We look for the biaxial strain in the (001) plane that brings the mean nearest-neighbour distance of BaNbO3 (cubic perovskite) to 2.1908 Å, with a tolerance of 0.0020 Å. The calculations use PBE as implemented in SIESTA. The choice is restricted to the settings -3, -2, -1 and 0 %, since runs are possible at these values only.

We start at 0 %, which gives 2.2365 Å. So far the value is too high. Since stretching a crystal usually moves its atoms apart, the next run moves to the side that this points to, with −2 %, and gives 2.2055 Å. A straight line through the last two runs reaches the target at about −2.9 %. The nearest available setting is −3 %, which gives 2.1902 Å. With the result inside the tolerance around the target of 2.1908 Å, the search is complete.